We look for the biaxial strain in the (0001) plane at which the volume per atom of W3MoTe4S4 (P3m1) reaches 20.76 Å³, within 0.06 Å³, and answer this with rev-vdW-DF2 calculations in VASP. At present the workflow accepts just the settings -2, -1, 0, +1 and +2 %.

The first result is 21.37 Å³, at 0 %.

The current value is too high, and stretching a crystal usually gives it more volume. The next run therefore uses -2 % and returns 20.72 Å³.

The result matches 20.76 Å³ within the tolerance, and the search stops after two runs.